### Finding the share of Se replaced by S that gives SbSeI (Pnma) a chosen lattice parameter b

This section describes a search: at which share of Se replaced by S does the lattice parameter b of SbSeI (Pnma) come to 4.11 Å, within 0.01 Å? The calculations were done with PET-OMat-S+D3(BJ), using UPET. Only the settings 0, 25, 50, 75 and 100 % can be computed, and the search is restricted to these values.

Our starting point is 100 %, which gives 4.04 Å.

Since the first run, at the very edge of the range, fell short of the target, the search could only move one way. The run at 75 % followed and returned 4.06 Å.

The result moved toward the target without reaching it. Going further, to 50 %, gives 4.07 Å.

We moved in the right direction, but not far enough. The next run is at 25 %, further on, and gives 4.09 Å.

The last step went the right way but not far enough, so we go on to 0 %. It gives 4.11 Å.

That is close enough to the target of 4.11 Å, and the search stops after five runs.